Search for the biaxial strain in the (0001) plane at which Sn2SeS3 (P3m1) reaches a target minimum direct gap

It is to be determined at which biaxial strain in the (0001) plane the minimum direct gap of Sn2SeS3 (P3m1) reaches 1.07 eV, within 0.02 eV. This is answered by calculations with PBEsol+D3(BJ) in SIESTA. Relaxed structures from PBE+D3(BJ) served as input for the calculations reported here. The available settings are limited to -1, 0, +1 and +2 %, and no runs are possible at other values.

A first calculation at 0 % yields 1.19 eV.

As the value exceeds the target and the direction of change is not yet known, a further run at +2 % is carried out. It yields 0.80 eV.

From a linear estimate based on the last two results, the target is expected near +0.6 %. The closest setting that can be used is +1 %, where 1.06 eV is obtained.

The target is thereby met within the tolerance, so no further runs are made.

The table below lists each run described above, in the order of execution.

```
strain (%)  minimum direct gap (eV)
0                              1.19
2                              0.80
1                              1.06
```